Among 8 crystals that contain yttrium, one with a density of 6.11 g/cm³, within 0.09 g/cm³, is sought. Calculations use PBEsol in the unnamed plane-wave code, for one candidate at a time.

The known mean atomic mass of the candidates is as follows.

```
candidate    structure  mean atomic mass (u)
YGe               Cmcm                 80.77
YFeSi           P4/nmm                 57.61
Y3Mg2Sn          P-3m1                 72.34
YIr2       cubic Laves                157.78
Y6Al2N           Fm-3m                 66.82
YAlO3             R-3c                 32.78
Y2Au2S3O            Pm                 85.49
Y2GaInO6            R3                 45.83
```

Among crystals that contain yttrium, earlier results link a higher mean atomic mass to a higher density in most cases. This guides the search. The first candidate is YFeSi. Its density comes out at 5.58 g/cm³. The value falls short of the target. A higher mean atomic mass is called for. Y3Mg2Sn has 72.34 u and gives 4.66 g/cm³. The result for Y3Mg2Sn moved away from the target. This goes against the rule of thumb. So the mean atomic mass is not all that counts. The search goes on. Since the result is too low, YGe comes next. Its mean atomic mass of 80.77 u is higher. The calculation gives 6.09 g/cm³. The crystal matches the target within the tolerance. The search ends.